# Screening crystals of space group P2_1 for a target longitudinal speed of sound

We looked for a crystal with a longitudinal speed of sound of 4.728 km/s, give or take 0.100 km/s, among 13 crystals of space group P2_1. Candidates were calculated one by one with PET-OMat-S in UPET 0.3.1.

From earlier calculations, the candidates have the following values of volume per atom:

| candidate | volume per atom (Å³) |
|---|---|
| Pd2Sb2PCl | 21.06 |
| TiMnSi2 | 13.37 |
| CrWO6 | 13.45 |
| PdMoGe2 | 15.71 |
| FePdSiGe | 13.45 |
| Pd2Sb2PBr | 21.69 |
| Pd2Sb2PI | 22.80 |
| Co2SbAsS2 | 15.59 |
| FeNiSi2 | 11.04 |
| NiRuSi2 | 12.25 |
| ZnTl2Cl4 | 32.37 |
| NiRuGe2 | 13.76 |
| WSeO6 | 13.59 |

Among crystals of space group P2_1, a larger volume per atom has mostly gone with a lower longitudinal speed of sound in earlier results, and the search uses that as a guide.

A first calculation for ZnTl2Cl4 gives a longitudinal speed of sound of 1.709 km/s. Too low. We move to a smaller volume per atom and try Pd2Sb2PCl (21.06 Å³), which gives 3.840 km/s. Drawing a straight line through the last two points, the target should sit near a volume per atom of 16.35 Å³. PdMoGe2 is nearest among those left, with 15.71 Å³, and comes out at 4.821 km/s. That fits, so the search stops with this crystal.